The aim is to find, among 8 crystals of space group P4/nmm that contain palladium, a crystal whose Young's modulus is 176 GPa within 5 GPa. We calculate one candidate after another, using PET-OMat-S in UPET.

Before starting, we gather the mean nearest-neighbour distances of the candidates from earlier calculations, as shown in the table below.

| candidate | mean nearest-neighbour distance (Å) |
|---|---|
| NiPd2IrGe2 | 2.441 |
| EuPd2Ge2 | 2.681 |
| LaPdSb2 | 2.998 |
| NiPd | 2.526 |
| CoPdGe | 2.397 |
| CoNiPd4 | 2.611 |
| Ag2AuPdSn2 | 2.802 |
| SrGa2CdPd | 2.770 |

Previous results for crystals of space group P4/nmm that contain palladium point to a simple trend, in which those with a larger mean nearest-neighbour distance mostly have a lower Young's modulus. The choice of candidates follows this trend.

We start with LaPdSb2, which gives 66 GPa.

To bring the result up, we choose CoNiPd4, whose mean nearest-neighbour distance is smaller at 2.611 Å. The calculation gives 170 GPa.

Going by a linear estimate through the last two results, the target lies at a mean nearest-neighbour distance near 2.589 Å. Among the remaining crystals, NiPd is closest with 2.526 Å, and it gives 173 GPa.

This crystal meets the target of 176 GPa within the tolerance, which ends the search after three runs.